A band gap of 6.789 eV, within 0.200 eV, is the target of this search among 10 crystals of three elements. For each candidate, the band gap is obtained from a separate B3LYP calculation in VASP. The geometries are those obtained from an earlier relaxation with PBE. The mean atomic mass of each candidate is already known and is listed in the following table.

| candidate | structure | mean atomic mass (u) |
|---|---|---|
| ScAlO3 | Pnma | 24 |
| Al3BAs4 | Pm | 49 |
| Sc3InN4 | Pm-3m | 38 |
| GaIn5N6 | P3m1 | 61 |
| HfSnO4 | P-4m2 | 60 |
| Ti2N2O | Cmc2_1 | 28 |
| Mg2SO | P4/mmm | 24 |
| ZrSiO4 | F-43m | 31 |
| ZrTiSe4 | P2_1/m | 76 |
| ZrSn3S8 | R-3m | 59 |

The choice of candidates is guided by earlier results for crystals of three elements, in which a higher mean atomic mass mostly goes with a smaller band gap.

For HfSnO4, the first candidate, the calculated band gap is 3.483 eV. This result is below the target, so a crystal with a lower mean atomic mass is taken next: Ti2N2O, whose mean atomic mass is 28 u. It gives 3.466 eV. The result for Ti2N2O moved away from the target, contrary to the rule of thumb, which shows that the mean atomic mass is not the only factor. The search is continued. A lower mean atomic mass is sought in the next candidate because the last result lies below the target. This leads to ScAlO3, with 24 u, which gives 6.750 eV. With this result inside the tolerance, the crystal is identified as the one sought, after three runs.